### Finding the share of Te replaced by Se that gives BeTe (zinc blende) a chosen volume per atom

The aim is a volume per atom of 16.9 Å³ for BeTe (zinc blende), within 0.3 Å³, and the setting to vary is the share of Te replaced by Se. Each run is a PBEsol calculation in Quantum ESPRESSO 7.5. Runs are possible at 0, 25, 50, 75 and 100 %, and at no other settings.

At 25 % I obtain 20.7 Å³. Too high, then. I do not yet know which way to move, so I try 0 %, which gives 22.0 Å³. A linear estimate based on the last two runs points to about 98 %. At 100 %, the nearest available setting, the result is 16.9 Å³. That meets the target 16.9 Å³ within the tolerance, and I stop.

All the runs I went through are set out below in the order in which they were done.

```
share replaced (%)  volume per atom (Å³)
25                                  20.7
0                                   22.0
100                                 16.9
```